# Target lattice parameter c of Ti2MoN3 (Immm): search over the pressure

The aim is to find the pressure at which the lattice parameter c of Ti2MoN3 (Immm) reaches 9.049 Å within 0.006 Å. Each run uses PBE in VASP. Only the settings 0, 4, 8 and 12 GPa are available for calculation.

At 0 GPa, the first run yields 9.165 Å. The last result was too high. The relevant physical fact is that pressure usually shortens the lattice parameters. Accordingly, 4 GPa was chosen next. This run gave 9.123 Å. Drawing a straight line through the last two runs gives about 11.0 GPa. At 12 GPa, the nearest available setting, the result is 9.047 Å. The deviation from 9.049 Å is within the tolerance. In total, the search took three runs.